ZrS2 (CdI2 type): density as controlled by share of S replaced by Se

Using MACE-MPA-0+D3(BJ) in MACE 0.3.16, the share of S replaced by Se was adjusted from run to run to bring the density of ZrS2 (CdI2 type) to 5.56 g/cm³, within 0.09 g/cm³. The available settings are limited to 0, 25, 50, 75 and 100 %.

Run 1 is at 25 % and gives 4.35 g/cm³. As the result falls short of the target and one run cannot indicate the way to go, a further calculation is done at 50 %, with a result of 4.78 g/cm³. A straight line through the last two runs reaches the target at about 95 %. The nearest available setting is 100 %, which gives 5.61 g/cm³. That lies close enough to 5.56 g/cm³, and the search stops after three runs.